The task is to find, among 11 single layers, a crystal with a work function of 4.81 eV, to within 0.04 eV, calculating one candidate at a time with PW91 in VASP.

From earlier calculations we already know the mean nearest-neighbour distance of each candidate, which is listed here:

```
candidate  mean nearest-neighbour distance (Å)
NbMoS4                                   2.435
TiSnSe4                                  2.616
TiTe2                                    2.782
NbWSe2S2                                 2.488
Ge2P2Te                                  2.450
TaWSe2S2                                 2.490
HfSnSe4                                  2.704
CrTe2                                    2.700
ReTe2                                    2.711
VS2                                      2.354
HfTe2                                    2.900
```

So, going by earlier results for single layers, a larger mean nearest-neighbour distance mostly means a smaller work function, and that is how the candidate is chosen. The first candidate is TaWSe2S2, with a work function of 5.62 eV. We're above the target, so we pick HfSnSe4, whose mean nearest-neighbour distance of 2.704 Å is larger. That gives 5.92 eV. That went the wrong way: HfSnSe4 takes us further from the target, which shows the mean nearest-neighbour distance alone doesn't decide it. We keep going. We're above the target, so we pick HfTe2, whose mean nearest-neighbour distance of 2.900 Å is larger. That gives 4.81 eV. This is the one we wanted, and the search ends after three runs.